**Setting the biaxial strain in the (11-20) plane to obtain a given volume per atom for Si2GeSn (P3m1)**

We ask at which biaxial strain in the (11-20) plane the volume per atom of Si2GeSn (P3m1) reaches 25.415 Å³ within 0.030 Å³, and answer this with GFN1-xTB calculations in tblite. We compute this quantity only at 0, +0.8, +1.6 and +2.4 %.

The first run, at 0 %, gives 24.798 Å³.

So far the value is too low. The known trend that stretching a crystal usually gives it more volume points toward +1.6 %, and the run there produces 25.183 Å³.

The straight line through the two most recent points crosses the target at roughly +2.56 %. Running at +2.4 %, as close as the settings allow, gives 25.415 Å³.

This run satisfies the tolerance and completes the search.